The target is a volume per atom of 11.823 Å³ for La2ScAlO6 (P4/mmm), within 0.030 Å³. The setting to vary is pressure. Each run uses CHGNet 0.3.0 in the chgnet package. The settings at which a calculation may be performed are restricted to 0, 2, 4 and 8 GPa.

The search begins at 0 GPa. There the value is 12.364 Å³. So far the result was too high. It is known that pressure lowers the volume per atom. That pointed to 4 GPa as the next setting. The run gave 12.096 Å³. A linear estimate puts the target near 8.1 GPa. The nearest setting available is 8 GPa. There the result is 11.841 Å³. The value is close enough to the target. No further runs are needed.